Na2Hf3Cl8 (R3m): biaxial strain in the (11-20) plane needed for a given band gap

For Na2Hf3Cl8 (R3m), the question is which biaxial strain in the (11-20) plane gives a band gap of 1.518 eV within 0.008 eV. Each run is a PBE0@PBE calculation in GPAW. Before these calculations, all structures had been relaxed with r2SCAN. The entries for this crystal cover 0, +1.5, +3 and +4.5 % and no other settings.

A first calculation at 0 % yields 1.668 eV. Because the first run, at the end of the range, gave too high a value, all remaining candidates lie on one side. The next is +3 %, with a result of 1.571 eV. A straight line through the last two runs reaches the target at about +4.6 %. The nearest available setting, +4.5 %, gives 1.515 eV. This is within the tolerance of the target, and the search ends after three runs.

The table that follows lists each run described above, in order.

| strain (%) | band gap (eV) |
|---|---|
| 0 | 1.668 |
| 3 | 1.571 |
| 4.5 | 1.515 |